### The band gap across crystals that contain oxygen: locating a target value

Objective: one of 11 crystals that contain oxygen with a band gap of 3.24 eV, to within 0.10 eV. Method: PBE+D3 in CP2K 2026.2, one candidate per run.

Earlier calculations give the mean nearest-neighbour distance of each candidate:

| candidate | structure | mean nearest-neighbour distance (Å) |
|---|---|---|
| GaInO2 | R3m | 2.05 |
| MgZnCdO3 | Cm | 2.02 |
| Bi4TeSeO4 | Cmmm | 2.57 |
| BPO4 | P3_121 | 1.49 |
| Zn4SiSnO8 | F-43m | 1.90 |
| Si2GeSnO8 | P3 | 1.66 |
| BaGeSO2 | P4/mmm | 2.32 |
| Ca2O | R-3m | 2.47 |
| Cd2As2O7 | C2/m | 1.81 |
| Ca3MgO4 | Pm-3m | 2.36 |
| Ba3Zn3P2TeO14 | P321 | 1.87 |

Earlier results for crystals that contain oxygen show that a larger mean nearest-neighbour distance mostly accompanies a smaller band gap. This trend guides the choice of candidates. Initial candidate: BPO4, with 7.13 eV. Since the result is too high, the next candidate has a larger mean nearest-neighbour distance. GaInO2, with 2.05 Å, gives 0.20 eV. The last two points, taken as linear, give a mean nearest-neighbour distance of about 1.80 Å for the target. The nearest remaining candidate, Cd2As2O7 with 1.81 Å, gives 1.49 eV. The last value lies below the target. Moving to a smaller mean nearest-neighbour distance, Si2GeSnO8 (1.66 Å) is calculated, and 3.24 eV is obtained. As this result lies within tolerance of the target value, this crystal is the one sought.